## Searching among crystals of space group Imma for a given band gap

The search concerns 9 crystals of space group Imma, and the goal is a band gap of 2.29 eV, within 0.07 eV. With PBE in GPAW, the candidates are calculated one at a time. Relaxation of the crystal structures had been carried out with PBEsol before the present calculations.

For every candidate the mean atomic mass is known in advance. The values are given below.

| candidate | mean atomic mass (u) |
|---|---|
| WSe3 | 105 |
| TiVRe | 95 |
| Pb4SeS3 | 125 |
| ZnAlInO4 | 39 |
| ZnCdGeO4 | 45 |
| Zr2HfN4 | 60 |
| CdCuAg | 95 |
| PtMoS4 | 70 |
| InGaZnO4 | 45 |

Among crystals of space group Imma, a higher mean atomic mass has mostly gone together with a smaller band gap in earlier results, and the search makes use of this. Calculated first, TiVRe has a band gap of 0.00 eV. With the last value too low, ZnAlInO4 is taken next, as its mean atomic mass (39 u) is lower. The calculation yields 2.24 eV. The crystal sought is therefore this one, found within the tolerance of the target after two runs.